**Targeting a given volume per atom within crystals that contain strontium**

The search covers 10 crystals that contain strontium, looking for a volume per atom of 34.283 Å³ with a tolerance of 0.800 Å³. Each candidate is calculated separately with SevenNet-0 in SevenNet. For all candidates, the mean atomic mass is available beforehand:

\begin{tabular}{lrr}
\hline
candidate & structure & mean atomic mass (u) \\
\hline
Sr2CuO3 & Immm & 47.8 \\
Sr2CuAsO6 & Fm-3m & 41.0 \\
SrBi2Se6 & P-31m & 108.8 \\
SrRu2PbO6 & I-42m & 59.3 \\
SrGa2 & P6/mmm & 75.7 \\
SrFeNO2 & P4/mmm & 37.9 \\
Sr2HfPbO6 & Amm2 & 65.7 \\
Sr2ZrSnO6 & P4/mbm & 48.1 \\
SrSbBr & Fmmm & 96.4 \\
Sr2ZrPbO6 & P4/mmm & 57.0 \\
\hline
\end{tabular}

Among crystals that contain strontium, a higher mean atomic mass mostly goes with a larger volume per atom, according to earlier results. The search uses this trend to pick the next candidate.

For SrGa2, the first candidate, the result is 26.352 Å³. With the result below the target, the search moves to a higher mean atomic mass and takes SrSbBr (96.4 u), which gives 34.635 Å³. The search therefore ends here, with this crystal as the one sought.